**Finding a target elastic constant C12 among crystals that contain calcium**

Which of 8 crystals that contain calcium has an elastic constant C12 of 67.2 GPa, within 3.0 GPa? We calculate the elastic constant C12 with PBEsol in VASP 6.6.1, one candidate at a time.

Earlier calculations give the mean nearest-neighbour distance of each candidate, as the following table lists.

```
candidate         structure  mean nearest-neighbour distance (Å)
CaFeH3     cubic perovskite                                1.877
Ca2MgTe3              P-3m1                                3.057
SrCa2Se3              P-3m1                                2.975
CaPbF4                 R-3m                                2.387
CaZn2Sb2              P-3m1                                2.776
Ca2NiWO6              Fm-3m                                2.077
CaZn3O4               I-42m                                2.006
Ca3MgO4              P4/mmm                                2.233
```

Earlier results for crystals that contain calcium guide the search. In these crystals, the elastic constant C12 is mostly lower when the mean nearest-neighbour distance is larger.

We begin with CaZn3O4 and obtain 114.9 GPa.

Too high, so we pick a crystal with a larger mean nearest-neighbour distance, namely CaZn2Sb2 at 2.776 Å. It yields 36.9 GPa.

A straight line through the last two results puts the target at a mean nearest-neighbour distance of about 2.477 Å. Among the crystals left, CaPbF4 comes nearest with 2.387 Å, and it gives 63.6 GPa.

The last two points, on a straight line, place the target near a mean nearest-neighbour distance of 2.335 Å. We choose Ca3MgO4, whose mean nearest-neighbour distance of 2.233 Å comes closest, and obtain 66.8 GPa.

The crystal thus fulfils the condition, and the search ends after four runs.